Tuning the lattice parameter a of Mg2Si (antifluorite) through the pressure

The question for Mg2Si (antifluorite) is this: at which pressure does its lattice parameter a come to 6.272 Å, within 0.007 Å? Calculations with PBEsol in Quantum ESPRESSO 7.5 will tell us. The only settings at which we can run the calculation are 0, 1.5, 3 and 4.5 GPa.

Our first run is made at 0 GPa and returns 6.324 Å.

To correct a value that is too high, we use the fact that pressure usually shortens the lattice parameters. It points to 1.5 GPa as the next setting, for which we find 6.271 Å. This meets the target of 6.272 Å within the tolerance, which brings the search to an end.